This search finds the pressure that brings the mean nearest-neighbour distance of Bi2Te2S (R3m) to 2.925 Å, with a tolerance of 0.002 Å. All runs were done with LDA in CP2K 2026.2. For this question, the choice is limited to 0, 1.5, 3 and 4.5 GPa, since those are the only settings at which runs are possible.

Starting at 0 GPa, we obtain 2.958 Å.

At this point the result is too high. It is known that pressure usually brings the atoms closer together. Following that, the next run uses 3 GPa, and the value there is 2.926 Å. This is acceptably close to the target of 2.925 Å, so the search is complete.